Which of 10 crystals that contain potassium has a band gap of 0.76 eV, within 0.09 eV? Calculations with WC in Elk answer this, one candidate at a time. Before these calculations were made, the structures had been relaxed with a different method, r2SCAN.

The mean atomic mass is already known for every candidate and is listed in the table below.

| candidate | mean atomic mass (u) |
|---|---|
| KNbO3 (P4mm) | 36 |
| KLi2Sb (Heusler) | 44 |
| KNbS3 (R3m) | 46 |
| KNbSe3 (R3m) | 74 |
| CsKSn2P2 (P3m1) | 79 |
| KNbO3 (R3m) | 36 |
| K2PdBr4 (P4/mmm) | 72 |
| KMgF3 (cubic perovskite) | 24 |
| CsK (CsCl type) | 86 |
| KSnP (P6_3mc) | 63 |

Earlier results for crystals that contain potassium show that those with a higher mean atomic mass mostly have a smaller band gap. This guides the choice among the candidates.

The first candidate is CsKSn2P2, whose band gap comes out as 0.61 eV. As the last result is too low, we move to KNbSe3, whose mean atomic mass is lower at 74 u, and obtain 0.15 eV. Contrary to the rule of thumb, KNbSe3 takes the result further from the target, which shows that the mean atomic mass is not the only factor at work. We continue the search all the same. As the last result is too low, we move to KSnP, whose mean atomic mass is lower at 63 u, and obtain 0.78 eV. With this value inside the tolerance, the crystal in question has been found.